The aim here is to find the strain along [100] under uniaxial stress at which Ga2In2AsN3 (Pm) attains a volume per atom of 16.471 Å³, to within 0.010 Å³. The answer comes from calculations with PBE, run in VASP 6.6.1. Within this study, a crystal can be computed at -1.5, -0.75, 0, +0.75 and +1.5 % only.

The first run, at 0 %, gives 16.500 Å³.

It is well established that stretching a crystal usually gives it more volume. As the current result was too high, the setting -0.75 % was the sensible next choice, and it returned 16.438 Å³.

This search finds no suitable setting. The results for the neighbouring settings -0.75 % and 0 % enclose 16.471 Å³, though neither comes within the tolerance. The nearer result belongs to 0 %, at 16.500 Å³, and a linear interpolation between the pair meets the target at about -0.35 %.